The target is a density of 6.29 g/cm³ with a tolerance of 0.20 g/cm³, among 16 crystals of space group Amm2. Calculations use PBEsol in ABINIT 10.8.3, one candidate at a time.

Known values of mean atomic mass for all candidates:

| candidate | mean atomic mass (u) |
|---|---|
| NaTa2AgO6 | 58.88 |
| TaVIn2O8 | 49.13 |
| Sr2ZrPbO6 | 56.97 |
| NaNbO3 | 32.78 |
| TiSnPb2O6 | 67.70 |
| Li8GeSnO8 | 20.83 |
| Al3GaAsP3 | 39.81 |
| Ba2HfTiO6 | 59.70 |
| MgHgH3F | 41.15 |
| AlGa3AsP3 | 50.50 |
| Rb2CuAuO4 | 61.93 |
| MgTa2O6 | 53.58 |
| KNaTa2O6 | 52.00 |
| TaMoSi3Ge | 72.30 |
| SrTiO3 | 36.70 |
| Al2GaInAs3P | 61.78 |

The choice follows a trend from earlier results for crystals of space group Amm2: where the mean atomic mass is higher, the density is mostly higher as well.

The first candidate is NaNbO3, with a density of 4.40 g/cm³. The value is too low. Moving to a higher mean atomic mass, we take TaVIn2O8, whose mean atomic mass is 49.13 u, and obtain 5.76 g/cm³. A linear estimate from the last two results places the target near a mean atomic mass of 55.50 u. The closest candidate left is Sr2ZrPbO6, at 56.97 u, which yields 6.42 g/cm³. The result meets the target, so this crystal ends the search.